Here the question is at which strain along [010] under uniaxial stress the volume per atom of Al3Ga3As2P4 (Pmm2) comes to 22.19 Å³ (within 0.02 Å³). Calculations with GFN1-xTB in tblite provide the answer. Runs are available at -1, 0, +1 and +2 % and at no other settings.

A first run at -1 % returns 21.98 Å³.

The value so far is too low. Since stretching a crystal usually gives it more volume, the next run moved to +1 %, which gave 22.20 Å³.

The result falls within the tolerance, so this setting is the one we keep.